At which strain along [100] under uniaxial stress does the density of states near the Fermi level of TaNbCoRu5 (Immm) come to 1.146 states/eV per atom, within 0.004 states/eV per atom? Calculations with PBE in VASP 6.6.1 answer this. Calculations can be carried out for -3, -1.5, 0, +1.5 and +3 % only, and at no other setting.

A first calculation at 0 % returns 1.160 states/eV per atom.

The value is too high, and the direction of change is not yet known. A second run at -1.5 % gives 1.139 states/eV per atom. The results for the adjacent settings -1.5 % and 0 % enclose 1.146 states/eV per atom, yet each lies outside the tolerance. The closest result belongs to -1.5 % and amounts to 1.139 states/eV per atom. Joining the two results by a straight line gives an estimate of about -1.0 % for the target.